Which of 11 crystals that contain boron has a maximum zone-centre phonon frequency without LO shift of 1397 cm⁻¹, within 30 cm⁻¹? We calculate the maximum zone-centre phonon frequency without LO shift with PBE+D3(BJ) in Quantum ESPRESSO 7.5, one candidate at a time.

The following table gives, for every candidate, the mean nearest-neighbour distance known from earlier calculations.

```json
[
  {"candidate": "AlBPN", "structure": "R3m", "mean nearest-neighbour distance (Å)": 1.76},
  {"candidate": "MgB2H8", "structure": "P-3m1", "mean nearest-neighbour distance (Å)": 1.27},
  {"candidate": "AlB2PN2", "structure": "Cm", "mean nearest-neighbour distance (Å)": 1.59},
  {"candidate": "GaBAsN", "structure": "P-6m2", "mean nearest-neighbour distance (Å)": 1.90},
  {"candidate": "B2PN", "structure": "P-6m2", "mean nearest-neighbour distance (Å)": 1.68},
  {"candidate": "GaBPN", "structure": "P-6m2", "mean nearest-neighbour distance (Å)": 1.85},
  {"candidate": "AlBAs2", "structure": "P-6m2", "mean nearest-neighbour distance (Å)": 2.19},
  {"candidate": "AlBP2", "structure": "P-6m2", "mean nearest-neighbour distance (Å)": 2.09},
  {"candidate": "AlBAsN", "structure": "P-6m2", "mean nearest-neighbour distance (Å)": 1.88},
  {"candidate": "AlBSbN", "structure": "P-6m2", "mean nearest-neighbour distance (Å)": 2.00},
  {"candidate": "InBPN", "structure": "R3m", "mean nearest-neighbour distance (Å)": 1.81}
]
```

The choice of the next candidate follows a trend seen in earlier results for crystals that contain boron: a larger mean nearest-neighbour distance mostly comes with a lower maximum zone-centre phonon frequency without LO shift.

For AlBPN, our first candidate, the calculation yields 854 cm⁻¹.

The value lies below the target. We therefore choose AlB2PN2, with a smaller mean nearest-neighbour distance of 1.59 Å, and obtain 1387 cm⁻¹.

The crystal therefore satisfies the condition, and the search stops here.